For CuIr2 (I4/mcm), where does the in-plane stress hit -7.989 GPa, to within 0.800 GPa, as we vary the biaxial strain in the (001) plane? We find out with PET-OMAD-S in UPET 0.3.1. Now, runs can be done at -2, -1, +1 and +2 %, but not at any other setting.

We start at -1 %, which gives -3.894 GPa.

The value so far is too high, and since more stretching needs more tensile stress, the next setting to try is -2 %, which gives -7.974 GPa. That result is within the tolerance, and the search ends.